In-plane stress of CoNi2PdSi4 (Pm) as a function of biaxial strain in the (001) plane

Task: find the biaxial strain in the (001) plane at which CoNi2PdSi4 (Pm) has an in-plane stress of 5.9 GPa, within 0.7 GPa. The runs use PBEsol in SIESTA. The choice of setting is limited to -3, -1.5, +1.5 and +3 %.

Start at -1.5 %. The result is -5.0 GPa.

The result is too low. Recall that more stretching needs more tensile stress. We therefore try +1.5 % and get 4.2 GPa.

The last step went the right way, but not far enough. The next run is at +3 %, further on. It gives 7.9 GPa.

The results for +1.5 % and +3 % bracket 5.9 GPa. Both miss the tolerance. We report +1.5 % as the closest, with 4.2 GPa. A straight line through the two results gives about +2.2 % for the target.

Here are all the runs, in the order in which they were made.

```
strain (%)  in-plane stress (GPa)
-1.5                         -5.0
1.5                           4.2
3                             7.9
```